At which strain along [001] under uniaxial stress does the volume per atom of ZnCdSnO4 (Pmma) come to 12.89 Å³, within 0.01 Å³? We answer this with r2SCAN calculations in VASP. Only the settings -3, -2, -1 and 0 % are available for runs.

The first result, at 0 %, is 12.92 Å³. The value so far is too high. Since stretching a crystal usually gives it more volume, the next run used −2 %, which gave 12.85 Å³.

A linear estimate from the last two runs puts the target near −0.9 %. We run at −1 %, the closest available setting, and get 12.88 Å³. This is close enough to the target, and the search ends after three runs.